Question: for which biaxial strain in the (0001) plane is the volume per atom of LaAl2Ge2 (P-3m1) equal to 22.20 Å³, within 0.04 Å³? I settle it with calculations at the PET-MAD-S 1.6 level in UPET. Runs are only possible at -1.5, -0.75, 0, +0.75 and +1.5 %.

At 0 % I obtain 22.42 Å³.

The result is too high. I know that stretching a crystal usually gives it more volume, so the next setting is -1.5 %. It gives 22.02 Å³.

The straight line through the last two runs crosses the target at about -0.83 %. I therefore calculate at -0.75 %, the nearest setting, which yields 22.22 Å³.

This is within the tolerance, so the search ends here after three runs.